What strain along [110] under uniaxial stress gives GaCuS2 (I-42d) the mean nearest-neighbour distance we want?

At which strain along [110] under uniaxial stress does the mean nearest-neighbour distance of GaCuS2 (I-42d) reach 2.2677 Å, give or take 0.0008 Å? Calculations with PBEsol in the unnamed plane-wave code can answer that. Results can be obtained for -3, -2, -1 and 0 % and nothing in between.

The first run, at 0 %, gives 2.2739 Å. The value so far is too high. Since stretching a crystal usually moves its atoms apart, the next setting to try is −2 %, which gives 2.2653 Å. A straight line through the last two runs reaches the target at about −1.4 %. The nearest available setting is −1 %, which gives 2.2692 Å. The target of 2.2677 Å turns out to lie in a gap between two neighbouring settings, −2 % and −1 %. Neither result is within the tolerance, so no setting qualifies. The closer one is −1 %, with 2.2692 Å, and a straight-line estimate between them places the target at about −1.4 %.